Calculations at the PBE level with CP2K were used to find the biaxial strain in the (001) plane for which the effective hole mass of ZrHfTi2O8 (P-1) equals 3.2 mₑ to within 0.1 mₑ. No runs are possible at settings other than -2, -1, 0, +1 and +2 %.

At -2 %, a value of 2.3 mₑ was obtained. The first run was performed at an end of the range of settings and fell short of the target. The remaining candidates therefore lay on one side only, and the calculation was repeated with 0 %, giving 2.7 mₑ.

The target is reached at about +2.5 % according to a straight line through the last two results. At +2 %, the closest available setting, 4.1 mₑ was found. A linear estimate from the previous two runs suggests +0.7 %. Accordingly, +1 % was chosen as the nearest available setting, yielding 3.2 mₑ. Agreement within the tolerance was thereby reached after four runs, and the search was ended.